The search here runs through 11 crystals that contain copper, looking for a Fermi velocity of 4.2 ×10⁵ m/s within 0.4 ×10⁵ m/s. Each candidate is calculated in turn with SCAN, using GPAW. Before these calculations, the crystal structures had been relaxed with r2SCAN.

For every candidate, the mean atomic mass is known in advance, as follows.

| candidate | structure | mean atomic mass (u) |
|---|---|---|
| AlCu3 | Fm-3m | 54 |
| Cu2AgSn | Heusler | 88 |
| MgCuPI | Pmm2 | 61 |
| TiCu | P4/nmm | 56 |
| CuSe | rock salt | 71 |
| TiTaCuRu | P4mm | 98 |
| TiCu | WC type | 56 |
| LaCu2 | P6/mmm | 89 |
| AlCu | R-3m | 45 |
| CuRuMo2 | P4mm | 89 |
| CuPtMo2 | P4mm | 113 |

For crystals that contain copper, earlier calculations suggest that the Fermi velocity is mostly lower when the mean atomic mass is higher. The choice of candidates follows that trend.

The search starts with AlCu, which gives 9.0 ×10⁵ m/s. Since the value is above the target, MgCuPI follows, its mean atomic mass of 61 u being higher. It returns 3.3 ×10⁵ m/s. Below the target, then. Next in line is TiCu (P4/nmm), chosen for its lower mean atomic mass of 56 u, and it gives 3.9 ×10⁵ m/s. This is the crystal the search was looking for, found after three runs.